Finding the pressure for a target volume per atom in TiSnTe4 (P-3m1)

At which pressure does the volume per atom of TiSnTe4 (P-3m1) come to 25.91 Å³, within 0.10 Å³? This is answered with calculations in SIESTA, using LDA. The available settings are limited to 0, 1.5, 3, 4.5 and 6 GPa.

The first run is at 0 GPa. It gives 28.10 Å³. The current value is too high. From physics, pressure lowers the volume per atom. The search therefore moves to 1.5 GPa. This run gives 27.21 Å³. A straight line through the last two runs reaches the target at about 3.7 GPa. The nearest available setting is 3 GPa. It gives 26.49 Å³. By a linear estimate, the target lies at about 4.2 GPa. We take the nearest available setting, 4.5 GPa. The result is 25.87 Å³. The result lies within the tolerance. The search took four runs in total.